Search for a target volume per atom among crystals that contain indium

Which of 12 crystals that contain indium has a volume per atom of 31.1 Å³, within 0.7 Å³? The volume per atom is calculated for one candidate at a time with LDA in VASP. The table lists the known mean atomic mass of every candidate.

```
candidate	mean atomic mass (u)
ScInCu2O4 (P-3m1)	43.9
InAlSb2 (P-4m2)	96.3
InAuI4 (P-3m1)	136.6
AlGaIn4As6 (P3m1)	83.8
In4Sb2AsN (R3m)	99.0
YSc2InN4 (Pmmm)	43.7
In4SbAs2P (Pm)	95.2
In5AsP4 (R3m)	77.3
Al3InSb3N (R3m)	71.9
InAgSe2 (I4/mcm)	95.2
InNiSn (I4/mmm)	97.4
YInAg2Au2 (Imm2)	135.6
```

Among crystals that contain indium, a higher mean atomic mass has mostly gone with a larger volume per atom in earlier results. The choice of candidates follows this rule.

Starting with ScInCu2O4, the result is 12.7 Å³. Too low, so the search turns to a higher mean atomic mass, choosing YInAg2Au2 (135.6 u), which gives 19.0 Å³. To raise the result, InAuI4, with a higher mean atomic mass of 136.6 u, is calculated next: 31.7 Å³. This crystal meets the criterion, and the search concludes after three runs.